**Shear strain between [110] and [001] needed for a given Fermi velocity in Pd2SiGe (P4mm)**

Question: at which shear strain between [110] and [001] does the Fermi velocity of Pd2SiGe (P4mm) reach 7.918 ×10⁵ m/s, within 0.005 ×10⁵ m/s? Calculations with r2SCAN in VASP answer it. Runs are possible only at the following settings: 0, +0.75, +1.5 and +2.25 %.

At 0 % the first run gives 7.933 ×10⁵ m/s. Since the first run sat at one end of the range and came out too high, only the settings on the opposite side are left. +0.75 % is next and gives 7.915 ×10⁵ m/s. The target 7.918 ×10⁵ m/s is met within the tolerance, and the search ends.